This section shows how the shear strain between [001] and [110] needed for a mean nearest-neighbour distance of 1.9417 Å in Li2O (antifluorite) can be found by calculation. We accept a deviation of 0.0030 Å and use PET-OMat-S+D3(BJ) in UPET 0.3.1. The available settings are limited to 0, +2.25, +4.5 and +6.75 %, and the answer must be sought among these.

Our starting point is 0 %, which gives 1.9584 Å. Since the first run sat at the edge of the available settings and its value was too high, the remaining settings all lie on one side. Of these, +4.5 % is tried next and gives 1.9232 Å. The last two runs define a straight line, which crosses the target at approximately +2.1 %. At the nearest available setting, +2.25 %, we obtain 1.9405 Å. Since this value is close enough to the target of 1.9417 Å, the search is complete. It took three runs.